We searched for the share of Si replaced by Ti that brought the refractive index of SiO2 (P3_221) to 1.710, within 0.020, using PBEsol calculations in VASP 6.6.1. Only the settings 0, 33.3, 66.7 and 100 % were accessible to the calculations.

At 66.7 %, the first calculation gave 1.791. Because the value was too high and one run could not tell the direction, the next run was placed at 33.3 %. It gave 1.699. This met the requirement, and no further runs were made.